### Tuning the density of InAgBr2 (R3m) by pressure

The question addressed here is what pressure gives InAgBr2 (R3m) a density of 5.656 g/cm³, allowing a deviation of 0.070 g/cm³. It is answered by calculations with PBEsol in Quantum ESPRESSO 7.5. Results can be obtained at 0, 1, 2, 3 and 4 GPa, but not at intermediate or further settings.

The value obtained at 0 GPa, the starting point, is 4.502 g/cm³. So far the value is too low. It is known that pressure raises the density. The search therefore continues with 1 GPa, and the result is 4.809 g/cm³.

The last two runs, joined by a straight line, point to approximately 3.8 GPa. At 4 GPa, the closest available setting, the value is 5.996 g/cm³. A linear estimate from the last two results places the target near 3.1 GPa, so the next run is made at 3 GPa, yielding 5.701 g/cm³. The tolerance is satisfied with this run, which concludes the search after four runs.